### Finding the pressure at which HfTiS4 (P-4m2) reaches a target volume per atom

Which pressure gives HfTiS4 (P-4m2) a volume per atom of 18.8 Å³, to within 0.1 Å³? This is determined by calculations with PBE in Quantum ESPRESSO. Only the settings 0, 4, 8, 12 and 16 GPa are available for runs.

At 12 GPa, the result is 17.6 Å³. The current value is too low. Since pressure lowers the volume per atom, the next run uses 4 GPa, which gives 18.7 Å³. This is within the tolerance, and the search ends after two runs.